A set band gap sought among crystals that contain phosphorus

Goal: among 10 crystals that contain phosphorus, a crystal with a band gap of 1.02 eV (within 0.05 eV). Each candidate was run singly with G0W0@PBE in VASP 6.6.1. Before these runs, the structures had been relaxed using r2SCAN.

Listed below is the mean atomic mass of each candidate, known in advance.

```
candidate,structure,mean atomic mass (u)
Ga2In2AsP3,Pm,67.12
KPO3,R3m,23.61
Al2AsP,Pm,39.96
AlGaAsP,I2_12_12_1,50.65
AlGaIn2P4,P-4m2,56.28
Mg2SiGeP4,I-4,34.15
AlGa3P4,P-43m,45.01
AlIn2P3,I-4m2,58.26
AlInP2,P3m1,50.94
InP,wurtzite,72.90
```

The next candidate was chosen using earlier results for crystals that contain phosphorus, in which a higher mean atomic mass mostly came with a smaller band gap.

Started with AlInP2, which gave 2.14 eV.

Too high, so a crystal with a higher mean atomic mass was taken next: Ga2In2AsP3 (mean atomic mass 67.12 u). It gave 0.86 eV.

Too low, so a crystal with a lower mean atomic mass was taken next: AlIn2P3 (mean atomic mass 58.26 u). It gave 1.95 eV.

Stopped the search after three runs. The results and the search rule placed the mean atomic mass of the wanted crystal between 58.26 u and 67.12 u. No remaining candidate had a mean atomic mass in that range. The closest was Ga2In2AsP3, with 0.86 eV.